Screening crystals of space group R3m for a target estimated Vickers hardness

Goal: an estimated Vickers hardness of 6.05 GPa, within 0.10 GPa, among 15 crystals of space group R3m. Candidates are run singly with PET-OMAD-S in UPET. The candidates and their bulk moduli, from earlier calculations:

```
candidate   bulk modulus (GPa)
Ga3InSb4                 45.70
Al3InSb4                 48.71
AlGa3InSb5               46.68
GaIn3As3P                58.38
AlIn4AsP4                64.49
AlGa3P3N                 96.33
Al4As3P                  70.95
Ga7SbAs5P                62.56
AlInP2                   73.25
Al3BAs4                  76.60
Si7Sn                    78.41
AlGa4P4N                 90.77
Al3InBAs5                70.06
Ge11Sn3                  55.79
Al4Sb3As                 53.91
```

The choice is guided by earlier results for crystals of space group R3m: where the bulk modulus is higher, the estimated Vickers hardness is mostly higher as well.

AlGa3InSb5 is calculated first and gives 3.72 GPa.

AlInP2 follows, chosen for its higher bulk modulus of 73.25 GPa. Result: 5.13 GPa.

A straight line through the last two results puts the target at a bulk modulus of about 90.59 GPa. Closest among those left is AlGa4P4N (90.77 GPa), which gives 6.86 GPa.

From a straight line through the last two points, the target lies at a bulk modulus of roughly 82.57 GPa. Si7Sn, with 78.41 GPa, comes closest and gives 5.96 GPa.

The target is met within the tolerance, and this crystal ends the search.